### Finding the biaxial strain in the (001) plane at which Al2B3N5 (C2) reaches the wanted minimum direct gap

This report tracks a search for the biaxial strain in the (001) plane that brings the minimum direct gap of Al2B3N5 (C2) to 3.560 eV within 0.010 eV, using PBEsol in VASP 6.6.1. The available settings are limited to -3, -1.5, 0, +1.5 and +3 %.

At 0 %, the first run gives 3.670 eV. This is too high, and one run does not show which way to go, so a second run follows at -3 %. It gives 3.560 eV. The result meets the target of 3.560 eV within tolerance, and the search is complete.